## Finding the pressure that gives GaInAg2S4 (I-4) a target lattice parameter a

At which pressure does the lattice parameter a of GaInAg2S4 (I-4) reach 5.74 Å, within 0.01 Å? We answer this with PBE calculations in ABINIT. Runs are possible only at 0, 1, 2 and 4 GPa.

At 0 GPa, the first run gives 5.85 Å.

The current result is too high. It is known that pressure usually shortens the lattice parameters. This points to 1 GPa, which gives 5.82 Å.

A straight line through the last two runs reaches the target at about 3.7 GPa. The nearest available setting is 4 GPa. It gives 5.74 Å.

This lies within the tolerance. The search stops here, after three runs.